**Biaxial strain in the (100) plane required for a target density in W2MoSi6 (C222)**

Calculations with PET-MAD-S 1.6 in UPET 0.3.1 determine the biaxial strain in the (100) plane at which W2MoSi6 (C222) has a density of 8.577 g/cm³, to within 0.020 g/cm³. Runs are available only at -1.6, -0.8, 0, +0.8 and +1.6 %.

The first run, at 0 %, gives 8.791 g/cm³.

Current result: too high. Because stretching a crystal usually lowers its density, the search moves to +0.8 %. Result: 8.693 g/cm³.

A straight line through the last two runs reaches the target at about +1.75 %. The nearest available setting, +1.6 %, gives 8.589 g/cm³.

This meets the target of 8.577 g/cm³ within tolerance, so no further runs are needed.